Calculations with AM05 in SIESTA 5.4.2 were used to determine at which pressure the product of resistivity and mean free path of Al (fcc) comes to 5.16 ×10⁻¹⁶ Ω m², within 0.01 ×10⁻¹⁶ Ω m². Runs are available at 0, 4, 8 and 16 GPa and at no other settings, which means the setting in question can only be one of these.

A first calculation at 0 GPa yields 5.05 ×10⁻¹⁶ Ω m².

With the first run placed at an extreme setting and its result too low, the remaining choices all lay on one side of it. The search therefore continued with 4 GPa, and the result there was 5.07 ×10⁻¹⁶ Ω m².

The last step went in the right direction but not far enough, so the next run goes further, to 16 GPa, and gives 5.22 ×10⁻¹⁶ Ω m².

From a straight line through the last two runs, the target should be reached at about 11.2 GPa. The next run is therefore made at 8 GPa, the nearest setting available, and gives 5.16 ×10⁻¹⁶ Ω m².

This lies within the tolerance, so the search ends here after four runs.